Target: density of PbSe2 (I4/mcm) at 7.113 g/cm³ ± 0.060 g/cm³. Variable: share of Se replaced by S. Method PET-MAD-S 1.6, program UPET. Runs are available only at 0, 25, 50, 75 and 100 %.

First run at 75 % gives 6.569 g/cm³. Low by more than the tolerance. Second point at 100 %: 6.265 g/cm³. From a linear fit to the last two runs, target near 30 %. Closest setting 25 % gives 7.119 g/cm³. This is within the tolerance around the target of 7.113 g/cm³, so the search ends here after three runs.

The runs so far are listed below in chronological order.

```
share replaced (%)	density (g/cm³)
75	6.569
100	6.265
25	7.119
```